### Volume per atom of MnCdSe2 (Cm) as a function of strain along [001] under uniaxial stress

A series of PBEsol calculations with VASP was used to identify the strain along [001] under uniaxial stress at which the volume per atom of MnCdSe2 (Cm) comes to 25.871 Å³, within 0.007 Å³. Calculations are available only at the following settings: 0, +0.75, +1.5 and +2.25 %.

The search started at 0 % with a result of 25.820 Å³. It is known that stretching a crystal usually gives it more volume. As the value so far was too low, the search moved to +1.5 %, where the result was 25.919 Å³. A straight line through the last two runs reaches the target at about +0.77 %. The nearest available setting, +0.75 %, gives 25.871 Å³. With the target of 25.871 Å³ reproduced within the tolerance, the search is complete.